This search seeks the pressure for which GeN2 (Pa-3) has a lattice parameter a of 4.6539 Å, with a tolerance of 0.0050 Å. Each run is a PBEsol calculation performed in the unnamed plane-wave code. Within this study, a crystal can be evaluated at 0, 5, 10, 15 and 20 GPa only.

Starting at 0 GPa, one obtains 4.6843 Å. So far the value is too high. It is known that pressure usually shortens the lattice parameters. The search therefore moves to 10 GPa, and the result is 4.6290 Å. According to a linear estimate based on the last two runs, the target should be met at about 5.5 GPa. At 5 GPa, the nearest setting that can be used, the result is 4.6554 Å. This value satisfies the tolerance, and the search therefore ends.

For reference, all runs discussed so far are collected below, in chronological order.

```json
[
  {"pressure (GPa)": 0, "a (Å)": 4.6843},
  {"pressure (GPa)": 10, "a (Å)": 4.6290},
  {"pressure (GPa)": 5, "a (Å)": 4.6554}
]
```